Sn3Pb5Se8 (P2/m): adjusting the biaxial strain in the (001) plane to set the in-plane stress

The question is at which biaxial strain in the (001) plane the in-plane stress of Sn3Pb5Se8 (P2/m) reaches 1.531 GPa, within 0.200 GPa. I answered it with PET-OMat-S calculations in UPET 0.3.1. Calculations can only be done at -2, -1, +1 and +2 %.

I started at +1 %, which gives 0.757 GPa.

So far the value is too low. The next setting follows from the fact that more stretching needs more tensile stress, which points to +2 %. Its result is 1.466 GPa.

The value is acceptably close to 1.531 GPa, so no further runs are needed.